**Biaxial strain in the (0001) plane as a control on the volume per atom of AlBiO3 (R3m)**

We want the volume per atom of AlBiO3 (R3m) at 10.617 Å³, within 0.050 Å³. Calculations with revTPSS in VASP 6.6.1 tell us which biaxial strain in the (0001) plane achieves this. Here the calculation accepts only a few settings, namely -2.4, -1.2, 0, +1.2 and +2.4 %.

Our first setting is 0 %. It gives 11.057 Å³. The value so far is too high. Since stretching a crystal usually gives it more volume, we move to -2.4 %, which gives 10.614 Å³. This is within the tolerance, so the search stops here. If we interpolate between the runs, exactly 10.617 Å³ lies at about -2.38 %.